Which of the boron vacancies meets a defect formation energy target

Aim: among 12 boron vacancies, find one with a defect formation energy of 7.456 eV, within 0.400 eV. Candidates are calculated one by one with PBE in the unnamed code. Earlier calculations give the following outward shift of the neighbours for the candidates.

```
candidate  crystal structure                                                                defect  mean outward shift of neighbours (Å)
LaLuRh6B4             P6/mmm                             B vacancy (site 2 of 2), cell of 35 atoms                                   0.1
GaBO3                   R-3c                                           B vacancy, cell of 39 atoms                                   0.1
FeNiB2                Pmn2_1              B vacancy (next to 2 B, 3 Fe and 4 Ni), cell of 31 atoms                                   0.0
BN                  wurtzite                                           B vacancy, cell of 47 atoms                                   0.1
BPO4                     I-4                                           B vacancy, cell of 47 atoms                                   0.1
TiFeB2                Pmn2_1                             B vacancy (9-fold site), cell of 31 atoms                                   0.0
FeCoB2                Pmn2_1                             B vacancy (site 2 of 2), cell of 31 atoms                                   0.0
Al3BN4                Cmc2_1                                           B vacancy, cell of 31 atoms                                   0.3
TiB                     Pnma                                           B vacancy, cell of 31 atoms                                   0.2
CoNi2B3                 Amm2                             B vacancy (site 1 of 4), cell of 35 atoms                                  -0.1
WB                  I4_1/amd                                           B vacancy, cell of 31 atoms                                   0.0
BP                     I-4m2  B vacancy, +1.5% biaxial strain in the (001) plane, cell of 31 atoms                                   0.0
```

The choice of candidate relies on earlier results for boron vacancies, in which a larger outward shift of the neighbours mostly came with a higher defect formation energy.

The first candidate, the B vacancy in TiB, gives 1.644 eV. A larger outward shift of the neighbours should raise the result. Candidate the B vacancy in Al3BN4 (0.3 Å) gives 7.311 eV. That matches the target within tolerance. The search ends with this crystal.